At what pressure does the density of WS3 (P4/nmm) reach 4.321 g/cm³, to within 0.010 g/cm³? We answer this with calculations using LDA in SIESTA. Only the settings 0, 0.5, 1 and 2 GPa are open to calculation, so the search proceeds over this list alone.

Starting at 0 GPa, we find 4.287 g/cm³. So far the value is too low. Since pressure raises the density, the next setting should lie on the side that corrects this, and we therefore try 0.5 GPa, which gives 4.361 g/cm³. The settings 0 GPa and 0.5 GPa are neighbours among those available, and the target of 4.321 g/cm³ lies between their results, yet neither result falls within the tolerance. The closer of the two is 0 GPa, with 4.287 g/cm³. A straight line drawn between the two results would reach the target at about 0.23 GPa.